## Minimum optical phonon frequency across crystals of space group I-42d: finding a match to the target

Out of 11 crystals of space group I-42d, which one has a minimum optical phonon frequency of 113.4 cm⁻¹ within 2.0 cm⁻¹? Candidates are calculated one at a time with PET-MAD-S 1.6 in UPET to answer this.

The mean atomic mass is already known for every candidate and is listed below.

```
candidate  mean atomic mass (u)
NaGaS2                     39.2
CuAsN2                     41.6
ZnSiP2                     38.9
CuSiP2                     38.4
Hf2SiN4                    63.0
CuInS2                     60.6
CuSbN2                     53.3
AgBO2                      37.7
InAgSe2                    95.2
NaInS2                     50.5
CuBiN2                     75.1
```

In earlier results for crystals of space group I-42d, those with a higher mean atomic mass have mostly had a lower minimum optical phonon frequency, and this guides the choice here. Hf2SiN4 was calculated first and gives a minimum optical phonon frequency of 100.4 cm⁻¹. Being too low, this calls for a candidate with a mean atomic mass that is lower. CuSbN2, at 53.3 u, gives 69.1 cm⁻¹. This is a step away from the target for CuSbN2, which the rule of thumb did not predict, so the mean atomic mass is not the whole story. The search continues with the remaining candidates. As the result lies below the target, the search continues with CuSiP2, where the mean atomic mass is lower at 38.4 u, and obtains 114.7 cm⁻¹. This crystal fits the requirement, so no further candidates need to be checked.